**YSc2N3 (C2/m): minimum optical phonon frequency as a function of biaxial strain in the (001) plane**

For YSc2N3 (C2/m), the biaxial strain in the (001) plane was sought at which the minimum optical phonon frequency equalled 132.3 cm⁻¹ to within 1.0 cm⁻¹. The minimum optical phonon frequency was calculated with PBE using the unnamed plane-wave code. Only the settings 0, +0.5, +1 and +1.5 % were accessible to the calculations.

Starting at 0 %, the calculation gave a value of 145.8 cm⁻¹.

Because the opening run sat at an extreme of the range and its result exceeded the target, the search continued from the one side left open. Setting +0.5 % was tried next and yielded 139.2 cm⁻¹.

Drawing a straight line through the two most recent results gave an estimate of about +1.02 %. At +1 %, the nearest setting available, the value was 131.7 cm⁻¹.

As this was within the tolerance, the search stopped at that point.